**Finding the strain along [001] under uniaxial stress that gives Li2TaNbO6 (C2) a chosen density**

Using PBEsol in VASP 6.6.1, we look for the strain along [001] under uniaxial stress that gives Li2TaNbO6 (C2) a density of 5.333 g/cm³, within 0.005 g/cm³. Calculations are available only at the following settings: -1, -0.5, 0, +0.5 and +1 %.

The first run, at 0 %, gives 5.349 g/cm³. It helps here to recall that stretching a crystal usually lowers its density. The value obtained so far is too high, so the next run uses +1 %, on the side this indicates, and yields 5.295 g/cm³. A linear estimate from the last two runs places the target near +0.30 %. We take the nearest available setting, +0.5 %, and obtain 5.323 g/cm³. No available setting reaches 5.333 g/cm³ within the tolerance. The target lies between the results for the neighbouring settings 0 % and +0.5 %, but neither result is close enough. The closer of the two is +0.5 %, with 5.323 g/cm³. A straight line between the two results reaches the target at about +0.31 %.

All runs discussed so far are collected in the following table, in the order in which they were carried out.

```
strain (%),density (g/cm³)
0,5.349
1,5.295
0.5,5.323
```